Finding the biaxial strain in its plane that gives ReMoS4 (single layer) its wanted mean nearest-neighbour distance

This search asks at which biaxial strain in its plane ReMoS4 (single layer) reaches a mean nearest-neighbour distance of 2.3680 Å, within 0.0008 Å. The chgnet package with CHGNet 0.3.0 supplies the values. Only the settings -1.6, -0.8, 0, +0.8 and +1.6 % are available for a run, and the search stays within them.

The first run, at 0 %, gives 2.3740 Å.

At this point the value is too high. The next run uses -1.6 %, because stretching a crystal usually moves its atoms apart, and it gives 2.3683 Å.

The run at -1.6 % gives 2.3683 Å, which meets the target of 2.3680 Å. The search takes two runs.